The search covers 16 crystals of space group R-3m. Target: a density of 2.938 g/cm³, within 0.500 g/cm³. Each candidate is calculated in turn, with LDA in VASP.

Below, each candidate appears with its known mean atomic mass.

| candidate | mean atomic mass (u) |
|---|---|
| Mg2NCl | 24.5 |
| NaAu2 | 139.0 |
| SrCa | 63.8 |
| AgAu | 152.4 |
| NaTiO2 | 25.7 |
| SnO2 | 50.2 |
| SrSn2As2 | 95.0 |
| Nb5Pd3 | 98.0 |
| In3Cu | 102.0 |
| CaIrN2 | 65.1 |
| HfTaN2 | 96.9 |
| Ti7Mo | 53.9 |
| TlSbO2 | 89.5 |
| MoS2 | 53.4 |
| Sb | 121.8 |
| Ca2AsI | 70.5 |

Earlier results cover crystals of space group R-3m. In these, the density is mostly higher where the mean atomic mass is higher. The search uses this as a guide.

SrSn2As2 is calculated first. It gives 5.972 g/cm³. The value lies above the target. A candidate with a lower mean atomic mass is needed. CaIrN2, at 65.1 u, gives 9.718 g/cm³. The rule of thumb fails for CaIrN2. The result moved away from the target. The mean atomic mass is only a partial guide. Since the result is too high, the next candidate has a lower mean atomic mass. This is Mg2NCl, with 24.5 u. Its result: 3.070 g/cm³. This is the crystal sought. The search ends after three runs.